Using PBE in the unnamed code, we look for the biaxial strain in the (010) plane that gives AuHgPb8 (C222) a density of 11.228 g/cm³, within 0.030 g/cm³. Only a discrete set of settings can be examined here, namely -3, -1.5, 0, +1.5 and +3 %.

The search starts at 0 %, where the calculation gives 10.968 g/cm³.

It helps here to recall that stretching a crystal usually lowers its density. The value obtained so far is too low, so the next run uses -1.5 %, on the side this indicates, and yields 11.081 g/cm³.

The last two runs, joined by a straight line, point to roughly -3.5 %. At -3 %, the nearest available setting, the result is 11.236 g/cm³.

This is close enough to the target, and no further run is needed.